### Selecting among crystals that contain silicon by band gap

Calculations with GPAW 26.7.0 at the LDA level are applied to 15 crystals that contain silicon, one at a time, to find a crystal whose band gap is 5.25 eV within 0.20 eV. Before these calculations, all structures were relaxed using PBE.

Each candidate's mean atomic mass, known from the outset, is collected in the table that follows.

| candidate | mean atomic mass (u) |
|---|---|
| Si3GeC2 (P3m1) | 30.2 |
| Co2Ni2Si3Ge (Pm) | 49.0 |
| Si3Ge3N8 (Imm2) | 29.6 |
| ScNbSi4 (Amm2) | 41.7 |
| Ta2NbSi6 (C222) | 69.3 |
| CoNiSi2 (P4/mmm) | 43.4 |
| Si7Pb (Pm) | 50.5 |
| SiGeSn2O8 (Immm) | 38.8 |
| ZrSi4GeN8 (Pm) | 27.7 |
| SiO2 (P6_222) | 20.0 |
| SiC (wurtzite) | 20.0 |
| ZrHfSiGeO8 (I-4) | 41.5 |
| SiSnPbC (P3m1) | 91.5 |
| HfSi2GeO8 (I-4m2) | 36.3 |
| SiSn3O8 (Cmmm) | 42.7 |

Since earlier results for crystals that contain silicon show that those with a higher mean atomic mass mostly have a smaller band gap, the mean atomic mass of each candidate offered a guide to where its band gap would lie.

Si7Pb is taken as the first candidate and yields 0.00 eV. The value lies below the target, which points to a candidate whose mean atomic mass is lower. For SiO2, with 20.0 u, the result is 5.33 eV. This value matches the target of 5.25 eV within the tolerance, so this crystal is the one sought.